Among 9 crystals of space group C2/m that contain carbon, a crystal with a formation energy of −0.772 eV/atom, within 0.030 eV/atom, is sought. Candidates are calculated one after the other with PBE in GPAW.

Below, the candidates are listed together with their mean nearest-neighbour distance, known from earlier calculations.

```
candidate  mean nearest-neighbour distance (Å)
HfTa2C3                                 2.2521
Mn4AlGaC4                               1.9264
HfNb2C3                                 2.2547
Mo6C5                                   2.0779
HfV2C3                                  2.1279
W6C5                                    2.1549
TaWC                                    2.1433
TaNbC2                                  2.2306
ZrTaAlC3                                2.2176
```

Earlier results for crystals of space group C2/m that contain carbon show that those with a larger mean nearest-neighbour distance mostly have a lower formation energy. This trend is used to guide the choice of candidates.

1. A first calculation was made for Mo6C5, giving −0.026 eV/atom.
2. That is too high, so the next candidate should have a larger mean nearest-neighbour distance: HfNb2C3, with a mean nearest-neighbour distance of 2.2547 Å. It gives −0.763 eV/atom.

The target of −0.772 eV/atom is met by this crystal, so the search is ended here.